Which of 10 crystals of four elements has an effective electron mass of 0.54 mₑ, within 0.02 mₑ? We calculate the effective electron mass one candidate at a time with PBE in the unnamed plane-wave code. For each candidate, the band gap is known from earlier calculations and is shown below.

```
candidate    structure  band gap (eV)
Cd2PbSe2S        I-4m2          1.053
Ca2ZnCdO4           Cm          1.592
LaYSc2O6        P4/mmm          2.571
RbCa2AsSe        I-4m2          0.330
Zr2HfSnO8        I-42m          3.633
RbNaH2O2            Pm          2.534
Cs2YAgF6         Fm-3m          3.360
SrZnSn2O6       P4/mmm          0.350
Li4Zn4As3P       P-43m          0.758
GePb4Te2Se3         Cm          0.485
```

Candidates are chosen using a trend seen in earlier results for crystals of four elements. Those with a larger band gap mostly show a larger effective electron mass.

First, Zr2HfSnO8: the result is 0.72 mₑ. Too high. The next choice is LaYSc2O6, whose band gap of 2.571 eV is smaller, and its result is 0.66 mₑ. Linear estimate from the last two results: a band gap of about 0.447 eV. The nearest remaining candidate, GePb4Te2Se3 at 0.485 eV, gives 0.18 mₑ. To raise the value, the next candidate has a larger band gap. This is RbNaH2O2 at 2.534 eV, giving 0.53 mₑ. This is within the tolerance, so this crystal is the one sought.